We look for the strain along [100] under uniaxial stress that brings the transverse strain of Zn5Ni4Pt (C2/m) to 0.560 %, allowing a deviation of 0.100 %. Each run uses PBE in CP2K 2026.2. Runs are possible at -3, -1.5, +1.5 and +3 % and at no other setting.

Starting at -3 %, we obtain 1.239 %. It is known that a crystal that is stretched in one direction usually shrinks across it. Since the value so far is too high, this points the search toward +1.5 %, and that setting gives -0.552 %.

A straight line through the last two runs reaches the target at about -1.3 %. The nearest available setting is -1.5 %, which gives 0.595 %. This is within the tolerance of the target, so the search ends here.